Finding the strain along [010] under uniaxial stress that gives NaSbO3 (Cmcm) a target band gap

Target: a band gap of 1.097 eV ± 0.010 eV for NaSbO3 (Cmcm). The setting varied is strain along [010] under uniaxial stress, and each run is a PBEsol calculation in VASP. The available settings are limited to -2, -1, 0, +1 and +2 %.

At 0 %, the starting point, the result is 0.997 eV. Being too low, the first result leaves the direction open. A second run at +2 % returns 0.895 eV. From a linear estimate the target should lie at roughly -2.0 %. The run is made at -2 %, the closest available setting, and returns 1.100 eV. The value is accepted, being within the tolerance, and the search ends.